The goal is to find the thickness of a film with (11-20) faces at which the band gap for MgZn2CdS4 (P3m1) comes to 2.39 eV, within 0.03 eV. I ran PBE calculations in Quantum ESPRESSO at several settings. The calculations can only be done at 4, 6, 7.9 and 9.9 Å. Any answer has to come from that set.

The first run, at 4 Å, gives 2.88 eV. Since the first run used an extreme setting and its value was too high, the search can only move one way from there. The next run, with 6 Å, gave 2.49 eV.

That was a step in the right direction but too small. At 7.9 Å, further on, the result is 2.40 eV. That's within the tolerance, so the search is done.